### Tuning the lattice parameter a of CuPdSi4 (R-3m) by share of Si replaced by Ge

The task is to find the share of Si replaced by Ge at which CuPdSi4 (R-3m) has a lattice parameter a of 4.2751 Å, within 0.0090 Å. The runs use PET-OMat-S in UPET 0.3.1. Only the following settings are available: 0, 25, 50, 75 and 100 %.

A first calculation at 0 % yields 4.1497 Å.

A value that is too low at an end setting leaves one direction open. The search takes that direction. 25 % gives 4.1919 Å.

Draw a straight line through the last two results. It meets the target at roughly 74 %. Next run: 75 %, giving 4.2784 Å.

This lies within the tolerance. The search ends.